At which strain along [001] under uniaxial stress does the transverse strain of TiAl (P4/mmm) come to −0.31 %, within a tolerance of 0.03 %? Calculations with r2SCAN, carried out in the unnamed code, are used to answer this. Runs were possible at -1, -0.5, +0.5 and +1 % only, and the discussion below is confined to these settings.

The first calculation, at +0.5 %, gives −0.15 %. At +1 %, the calculation gives −0.30 %. This setting was selected because the preceding value was too high and because a crystal that is stretched in one direction usually shrinks across it. This is sufficiently close to the target value of −0.31 %, and the search ends here.